Using Quantum ESPRESSO with PBEsol, I searched for the biaxial strain in the (0001) plane at which the mean nearest-neighbour distance of ZnBeTeSe (P3m1) comes to 2.3291 Å, within 0.0007 Å. Calculations were possible at -1.5, -1, -0.5 and 0 %, and at no other settings.

Starting at −1 % gives 2.3201 Å. The value so far is too low. Since stretching a crystal usually moves its atoms apart, the next run goes to −0.5 %, which gives 2.3246 Å. Drawing a straight line through the last two results puts the target near 0.00 %. I ran the nearest setting, 0 %, and got 2.3291 Å. Close enough to the target of 2.3291 Å. Done after three runs.

All runs described above are collected in the table below, in run order.

```
strain (%)  mean nearest-neighbour distance (Å)
−1                                       2.3201
−0.5                                     2.3246
0                                        2.3291
```